Using LDA in CP2K 2026.2, we calculate the Fermi velocity of 11 crystals with the Heusler structure one at a time until one reaches 3.463 ×10⁵ m/s, within 0.200 ×10⁵ m/s. Earlier calculations provide the volume per atom for all of the candidates, summarised in the table that follows.

| candidate | volume per atom (Å³) |
|---|---|
| Mg2MnIn | 19.14 |
| Ni2AgSn | 13.75 |
| LaTlHg2 | 25.04 |
| MnNi2Ge | 11.26 |
| ScNi2Sb | 14.20 |
| MgCdAg2 | 17.48 |
| TiZnNi2 | 11.75 |
| VFe2Si | 10.48 |
| MnNi2P | 10.67 |
| YCu2Pb | 17.66 |
| MgNi2Sb | 13.88 |

Within crystals with the Heusler structure, earlier results link a larger volume per atom to a higher Fermi velocity in most cases, which offers a guide for the search.

Starting with VFe2Si, we obtain a Fermi velocity of 1.699 ×10⁵ m/s. This is too low, so a crystal with a larger volume per atom is chosen next: TiZnNi2, with a volume per atom of 11.75 Å³. It gives 3.522 ×10⁵ m/s. This crystal is therefore the one being looked for, and the search stops.